## The strain along [11-20] under uniaxial stress at which Zr2HfN3 (P-3m1) reaches the target volume per atom

The task is to determine the strain along [11-20] under uniaxial stress that brings the volume per atom of Zr2HfN3 (P-3m1) to 11.830 Å³ ± 0.010 Å³, by calculations with r2SCAN in VASP. Results can be obtained at -2.4, -1.2, 0, +1.2 and +2.4 %, but not at intermediate settings.

The search begins at 0 %, which gives 11.884 Å³. It is established that stretching a crystal usually gives it more volume. With the value so far too high, the search continues at −1.2 %. The result is 11.825 Å³. This is within the tolerance, and the search ends. Interpolation between the runs gives about −1.10 % for a value of exactly 11.830 Å³.